This search seeks the strain along [100] under uniaxial stress for which the mean nearest-neighbour distance of MnFeNi2P2 (Pmn2_1) equals 2.224 Å within 0.001 Å. All runs are PBE calculations in VASP. Only the settings -2, -1, 0, +1 and +2 % are available for calculation.

Starting at 0 %, the result is 2.217 Å. The value lies too low. To find which way to go, the next run is at +1 %, and it gives 2.214 Å.

Drawing a straight line through the last two runs gives about −2.3 %. At −2 %, the nearest available setting, the result is 2.224 Å. This result matches the target of 2.224 Å within the tolerance. The search ends here, after three runs.

The table below summarizes the runs described above in their original sequence.

\begin{tabular}{lr}
\hline
strain (\%) & mean nearest-neighbour distance (Å) \\
\hline
0 & 2.217 \\
1 & 2.214 \\
-2 & 2.224 \\
\hline
\end{tabular}